Reaching a set mean nearest-neighbour distance in CoF2 (rutile) by varying the biaxial strain in the (001) plane

Which biaxial strain in the (001) plane puts the mean nearest-neighbour distance of CoF2 (rutile) at 1.999 Å, within 0.004 Å? Calculations with PET-OMat-S in UPET 0.3.1 settle it. Runs are only available at -4.5, -3, -1.5 and 0 %.

A first run at 0 % gives 2.051 Å.

Since stretching a crystal usually moves its atoms apart and the value so far is too high, -3 % is the next setting to try. It gives 2.000 Å. That is close enough, so the search stops after two runs.